## Setting the volume per atom of VMnO4 (P2_1/c) by biaxial strain in the (010) plane

The goal is the biaxial strain in the (010) plane at which VMnO4 (P2_1/c) has a volume per atom of 9.969 Å³, to within 0.008 Å³. Each run uses PBE in Quantum ESPRESSO. Calculations can be done for 0, +0.8, +1.6 and +2.4 % and for no other setting.

We start at 0 % and get 9.916 Å³. The result is too low, and stretching a crystal usually gives it more volume. So +1.6 % is the next setting. It yields 10.020 Å³. Assuming a straight line through the last two runs, the target falls at about +0.82 %. The nearest setting, +0.8 %, gives 9.965 Å³. The target is 9.969 Å³, and this result lies within the tolerance. We stop here.

All runs described above appear below, in order.

```
strain (%),volume per atom (Å³)
0,9.916
1.6,10.020
0.8,9.965
```